We want the share of Si replaced by Hf at which Si3GeO8 (C2/m) has a lattice parameter c of 4.3925 Å, give or take 0.0200 Å. To find it we run LDA calculations with SIESTA. We're limited here, because the only settings available for a run are 0, 33.3, 66.7 and 100 %.

The first run is at 66.7 %, and it comes out at 4.5687 Å. We're too high, and we need a second point to see the trend, so we run at 100 %. The result is 4.7032 Å. Following a straight line through the last two results lands us near 23 %. Running at the closest setting, 33.3 %, we get 4.3906 Å. That is close enough, and with three runs made the search is finished.